# Pressure needed for a given lattice parameter b in YVCoAu (Amm2)

This search varies the pressure for YVCoAu (Amm2). The target is a lattice parameter b of 3.240 Å, give or take 0.009 Å. The calculations use PBE in VASP. The settings available for runs are 0, 2.5, 5 and 10 GPa, and no others.

At 0 GPa, the first run yields 3.264 Å.

The current value is too high. The next setting follows from physics, because pressure usually shortens the lattice parameters. We choose 2.5 GPa. It yields 3.219 Å.

The search ends without a match. Settings 0 GPa and 2.5 GPa are neighbours, and 3.240 Å falls between their results. Neither lies within the tolerance. Closest is 2.5 GPa, which gives 3.219 Å. Interpolating between the two results gives about 1.3 GPa.